Among 10 crystals of space group P3m1, the aim is to find a crystal with an elastic constant C11 of 136 GPa, within 6 GPa. Each candidate is calculated in turn, using r2SCAN in the unnamed code.

Earlier calculations already provide the mean nearest-neighbour distance for every candidate, and these values are collected in the following table.

| candidate | mean nearest-neighbour distance (Å) |
|---|---|
| AlGa5SbP5 | 2.387 |
| Al2GaAs2P | 2.413 |
| AlIn3P3N | 2.347 |
| TiCuAg | 2.688 |
| LaScO3 | 2.189 |
| Al3SbAs2 | 2.492 |
| Al3CuPt | 2.478 |
| AlGa2In3N6 | 2.002 |
| Al2GaBiAs2 | 2.503 |
| TaNbC | 2.191 |

Among crystals of space group P3m1, earlier results show that those with a larger mean nearest-neighbour distance mostly have a lower elastic constant C11. This guides the choice of the next candidate.

Beginning with LaScO3, the workflow obtains an elastic constant C11 of 191 GPa. Since the result lies above the target, a crystal with a larger mean nearest-neighbour distance is taken next: AlIn3P3N, at 2.347 Å, which gives 134 GPa. This crystal satisfies the target within the tolerance, which ends the search after two runs.